The task is to find, among 12 crystals of four elements, one with a density of 5.498 g/cm³, to within 0.200 g/cm³. Each candidate is calculated separately with SCAN in VASP. For all candidates the mean atomic mass is known beforehand. The table below gives it.

| candidate | structure | mean atomic mass (u) |
|---|---|---|
| AlB2PN2 | P3m1 | 17.93 |
| Ba2ZrHfO6 | Fm-3m | 64.04 |
| Hf2InAgO6 | P4/mmm | 67.57 |
| CsKB6H6 | F-43m | 17.35 |
| Sr2TiNbO6 | P4/mmm | 41.20 |
| Sr2TiSnO6 | P4/mmm | 43.78 |
| CaZrAl2O6 | R32 | 28.13 |
| Ta2PbBi2O9 | I4/mmm | 80.79 |
| Sr2Li2Mg2O5 | P-3m1 | 28.88 |
| Ba2HfReO6 | P4/mmm | 73.54 |
| ScAlIn2O6 | Cm | 39.76 |
| Li2GaRhO4 | P-3m1 | 31.31 |

For crystals of four elements, previous results suggest a simple guide: where the mean atomic mass is higher, the density is mostly higher as well. The candidates are picked with this in mind. The search starts with CaZrAl2O6, which gives 4.780 g/cm³. The result falls short, and the next choice is Li2GaRhO4, whose mean atomic mass of 31.31 u is higher. It yields 4.638 g/cm³. The result for Li2GaRhO4 moved away from the target, against the rule of thumb, so the mean atomic mass is not all that counts. The search continues. Since the result lies below the target, we turn to a crystal with a higher mean atomic mass. This is ScAlIn2O6, at 39.76 u, and it gives 5.589 g/cm³. With this result the search is complete, and this is the crystal that was looked for.